### Identification of a crystal with a given effective electron mass among crystals of space group R3c that contain oxygen

For 8 crystals of space group R3c that contain oxygen, the effective electron mass is not yet known. The crystal that reaches 0.502 mₑ, within 0.040 mₑ, is located by calculating the candidates successively with PBE in CP2K.

For each of the candidates, the band gap is already known from previous calculations and is shown below.

| candidate | band gap (eV) |
|---|---|
| TiRuO3 | 0.4 |
| ZrZnO3 | 3.6 |
| NbCuO3 | 0.9 |
| ScInO3 | 2.6 |
| HfZnO3 | 3.4 |
| FeSbO3 | 1.1 |
| YGaO3 | 3.3 |
| LuAlO3 | 5.1 |

The choice follows a trend seen in earlier results for crystals of space group R3c that contain oxygen, in which a larger band gap mostly goes with a smaller effective electron mass.

1. TiRuO3 is calculated first and gives 1.273 mₑ.
2. Being too high, this result points to a crystal with a larger band gap. The choice falls on FeSbO3 (1.1 eV), which yields 4.125 mₑ.
3. The calculation for FeSbO3 does not follow the rule of thumb, as the result moves away from the target. Other factors besides the band gap are evidently involved, and further candidates are considered. Since the value is too high, LuAlO3 is calculated next, its band gap (5.1 eV) being larger. The result is 0.378 mₑ.
4. A smaller band gap is called for, as the last value was too low. For ZrZnO3, with a band gap of 3.6 eV, the calculation gives 0.476 mₑ.

The search thus ends with this crystal, whose value matches the target of 0.502 mₑ within the tolerance.